**Lattice parameter c of TiSnPbC (Pmm2) as a function of pressure**

Which pressure gives TiSnPbC (Pmm2) a lattice parameter c of 7.025 Å, within 0.002 Å? This is found by calculation, with PBE+D3(BJ) in the unnamed plane-wave code. Calculations are limited to 0, 1, 2 and 3 GPa.

The search begins at 0 GPa, which gives 7.057 Å. The value so far is too high. Since pressure usually shortens the lattice parameters, the next setting is 1 GPa, on the side this points to. It gives 7.040 Å. On a linear estimate the target lies at about 1.9 GPa. The nearest setting that can be used is 2 GPa. It gives 7.026 Å. This is close enough: 7.026 Å at 2 GPa. Three runs were needed.